The task: find the share of As replaced by N at which the band gap of Al2Ga3InAs6 (P31m) comes to 2.029 eV, within 0.080 eV. The runs use PBEsol in the unnamed code. For this search, the available settings are 0, 33.3, 66.7, 83.3 and 100 %. Values in between cannot be calculated.

Run one is at 66.7 %. It yields 1.224 eV. Below target. To learn which way to move, a second run is made at 0 %. It gives 0.409 eV.

The result moved away from the target. Next is 100 %, on the other side. It gives 2.073 eV. That is close enough to 2.029 eV. The search stops after three runs.

The table below lists every run described above, in the order in which it was made.

```
share replaced (%)  band gap (eV)
66.7                        1.224
0                           0.409
100                         2.073
```